We have 9 sheets that contain antimony, and we want to find one with an ionisation energy of 5.56 eV, within 0.05 eV. The ionisation energy is calculated with HSE06 in VASP, one candidate at a time. The crystal structures used here were relaxed beforehand with a different method, PBE+D3(BJ).

The following table gives one value per candidate: its band gap, as found in earlier calculations.

| candidate | form | band gap (eV) |
|---|---|---|
| Bi3SbTe3Se3 | 2 layers | 0.7 |
| Bi3SbTe6 | single layer | 1.4 |
| SbI3 | 2 layers | 2.7 |
| Sb2TeSeS | 2 layers | 0.7 |
| Sb2S3 | 3 layers | 0.7 |
| BiSbI6 | 2 layers | 2.8 |
| MgSbSe3 | 2 layers | 1.7 |
| BiSb3Te2Se4 | single layer | 1.3 |
| Sb2Te3 | single layer | 1.0 |

Let us use what is already known about sheets that contain antimony. For these crystals, earlier results show that a larger band gap mostly comes with a higher ionisation energy, and this helps us decide which candidate to try. We start with MgSbSe3, whose ionisation energy comes out as 6.48 eV. Since the value exceeds the target, the next candidate should have a smaller band gap. The calculation for Bi3SbTe3Se3, whose band gap is 0.7 eV, gives 5.36 eV. A straight line through the last two results puts the target at a band gap of about 0.9 eV. Of the candidates left, Sb2Te3 comes nearest, with 1.0 eV, and it gives 5.12 eV. Against our expectation, Sb2Te3 lands further from the target. This reminds us that the band gap is not the whole story. We carry on with the search. Since the value is too low, a crystal with a larger band gap is chosen next. This is Bi3SbTe6, with 1.4 eV, and it gives 5.58 eV. We can stop here: this crystal meets the target of 5.56 eV.